The aim of this search is the biaxial strain in the (100) plane that brings the mean nearest-neighbour distance of TaNb2CN2 (C2) to 2.194 Å within 0.001 Å. All runs use LDA in VASP 6.6.1. I can only run calculations at the following settings: 0, +1.2, +2.4 and +3.6 %.

I started at +1.2 %, which gives 2.203 Å.

The value is too high so far. With only one point the direction is unknown, so next I calculated at +2.4 % and got 2.195 Å. Since this is within the tolerance, no further runs were needed.